Finding the biaxial strain in the (0001) plane that gives LiTaO3 (R3c) a chosen density

Problem: find the biaxial strain in the (0001) plane for which the calculated density of LiTaO3 (R3c) lies within 0.010 g/cm³ of 7.428 g/cm³. Method: PET-MAD-S 1.6+D3(BJ), in UPET. Only the following settings are available for runs: 0, +0.75, +1.5 and +2.25 %.

A first calculation at +0.75 % yields 7.500 g/cm³. Because stretching a crystal usually lowers its density, a result that is too high points toward +2.25 %. Running at +2.25 %, we obtain 7.345 g/cm³.

From a straight line through the last two points we estimate +1.45 %. The closest setting available is +1.5 %, giving 7.423 g/cm³. We have reached the target of 7.428 g/cm³ within the tolerance, which ends the search.